This search concerns Cd2GeSnO6 (R3): which pressure brings its volume per atom to 10.613 Å³, within 0.030 Å³? Each run is a calculation with PET-OMAD-S in UPET. Runs can be carried out at the following settings only: 0, 4, 8, 12 and 16 GPa.

Starting at 0 GPa, the result is 11.365 Å³. It is known that pressure lowers the volume per atom. With the current value too high, this points to 4 GPa as the next setting, which gives 11.098 Å³. A straight line through the last two runs reaches the target at about 11.3 GPa. The nearest setting available is 12 GPa, which gives 10.677 Å³. The last step did not go far enough. Continuing to 16 GPa gives 10.503 Å³. Neither 12 GPa nor 16 GPa gives a result within the tolerance, although the target of 10.613 Å³ lies between them and no setting exists between the two. Of these, 12 GPa is closer, with 10.677 Å³. By a straight line between the two results, the target would be reached at about 13.5 GPa.